For FeCo4Ni (P3m1), the volume per atom depends on the biaxial strain in the (0001) plane. Using PBEsol in VASP, we search for the biaxial strain in the (0001) plane that gives 10.387 Å³, within 0.010 Å³. Consider only -0.5, 0, +0.5 and +1 %, since runs at any other setting are not possible here.

We begin at +1 % and obtain 10.613 Å³. With the value too high, the next setting is chosen on the side indicated by the fact that stretching a crystal usually gives it more volume. This is +0.5 %, and the result is 10.538 Å³. A linear estimate based on the last two runs gives about -0.51 %. At -0.5 %, the nearest available setting, the result is 10.388 Å³. The value is accepted. In total, three runs were made.

All runs are tabulated below in the order performed.

| strain (%) | volume per atom (Å³) |
|---|---|
| 1 | 10.613 |
| 0.5 | 10.538 |
| -0.5 | 10.388 |